# Among crystals that contain zirconium, a crystal with the right mean nearest-neighbour distance

This search aims to find which of 13 crystals that contain zirconium reaches a mean nearest-neighbour distance of 2.1751 Å, to within 0.0400 Å. The calculations use MACE-MPA-0 in MACE, one crystal after another. What is known beforehand is the mean atomic mass of each crystal, listed in the table below.

| candidate | structure | mean atomic mass (u) |
|---|---|---|
| ZrFe6Ge6 | P6/mmm | 66 |
| ZrHf4C4N | R3m | 87 |
| ZrHf3N4 | Imm2 | 85 |
| CaZr2Pb2 | P4/nmm | 127 |
| Zr2Ir | I4/mcm | 125 |
| KLaZrHfO6 | I-4 | 54 |
| ZrSi2O6 | C2/c | 27 |
| Zr3Hf3C2N2 | R32 | 86 |
| Sr2ZrNbO6 | Pmm2 | 46 |
| Zr3TiO8 | Immm | 37 |
| Ba2Sc4ZrTiO12 | Pm | 39 |
| ZrTeO | half-Heusler | 78 |
| ZrTiSi2O8 | I-4m2 | 27 |

Among crystals that contain zirconium, the mean atomic mass and the mean nearest-neighbour distance tend to rise together in earlier results, so a higher mean atomic mass points to a larger mean nearest-neighbour distance. This helps decide where to look.

1. The calculation begins with Zr3Hf3C2N2 and returns 2.2744 Å.
2. That is too high, so the next candidate should have a lower mean atomic mass: ZrTeO, with 78 u. It gives 2.7983 Å.
3. With ZrTeO, the value went the wrong way, which shows that the mean atomic mass is not the only thing that matters. Even so, the search carries on. Being too high, the result points towards a lower mean atomic mass, so ZrSi2O6 is tried next. Its mean atomic mass is 27 u, and it yields 1.6774 Å.
4. The result falls short, which calls for a crystal with a higher mean atomic mass. The choice falls on KLaZrHfO6, at 54 u, and the calculation gives 2.2008 Å.

That is within the tolerance, so this crystal is the one the search was looking for, found after four runs.